# Selecting from crystals that contain tin by degree of spin polarisation near the Fermi level

The question is which of 8 crystals that contain tin reaches a degree of spin polarisation near the Fermi level of 21.41 %, within 2.00 %. We answer it by calculating one candidate after the other with vdW-DF-C09 in SIESTA 5.4.2.

Earlier calculations give the following values of mean nearest-neighbour distance for the candidates.

| candidate | structure | mean nearest-neighbour distance (Å) |
|---|---|---|
| MnHg2Sn2 | Fmmm | 2.610 |
| Mn3Fe3Sn2 | P-6m2 | 2.500 |
| Mn3CuAu2Sn2 | Amm2 | 2.734 |
| FeSnS3 | R3m | 2.416 |
| Ti3Fe3Sn2 | P-6m2 | 2.625 |
| MnSnS3 | R3m | 2.458 |
| Cr3Fe3Sn2 | P-6m2 | 2.449 |
| Fe3Ni3Sn2 | P-6m2 | 2.517 |

For crystals that contain tin, earlier results suggest that mean nearest-neighbour distance and degree of spin polarisation near the Fermi level mostly move in opposite directions. A candidate with a larger mean nearest-neighbour distance is therefore likely to have a lower degree of spin polarisation near the Fermi level, and we choose accordingly.

We begin with MnHg2Sn2, for which the calculation gives 46.36 %. Too high, then, and so the next candidate should have a larger mean nearest-neighbour distance. We take Mn3CuAu2Sn2 (2.734 Å) and find 20.34 %. The search is finished, since this crystal comes close enough to 21.41 %. It took two runs.